For AlGa3In2As6 (Cm), the aim is a minimum direct gap of 0.361 eV, within 0.010 eV. The question is what strain along [100] under uniaxial stress gets there, and PBEsol calculations in SIESTA answer it. Not every setting is open to calculation. Runs can be carried out at -2, -1, 0, +1 and +2 % only.

The search opens at 0 %, with a result of 0.301 eV. That is too low, and one run does not show which way to go, so a second run is made at +2 %. It gives 0.155 eV.

Going by a straight line through the last two runs, the target should be near -0.8 %. The nearest setting, -1 %, produces 0.367 eV. With that, the target of 0.361 eV is met within the tolerance after three runs.

The table below lists every run described above, in the order in which it was made.

| strain (%) | minimum direct gap (eV) |
|---|---|
| 0 | 0.301 |
| 2 | 0.155 |
| -1 | 0.367 |